### Finding the biaxial strain in the (0001) plane that gives SnS2 (CdI2 type) a chosen band gap

At what biaxial strain in the (0001) plane does the band gap of SnS2 (CdI2 type) come to 0.764 eV, within 0.020 eV? I answered this with LDA (VWN) calculations in FLEUR. All structures had first been relaxed with PBE+D3(BJ), and these relaxed structures were then used for the calculations. For this part of the report, the only settings that could be modelled were -2.4, -1.2, 0, +1.2 and +2.4 %.

The search began with a run at 0 %, giving 1.031 eV. This is too high, and one run does not show which way to go, so a second run was made at +2.4 %. It gives 0.770 eV. This is within the tolerance, so the search ended here.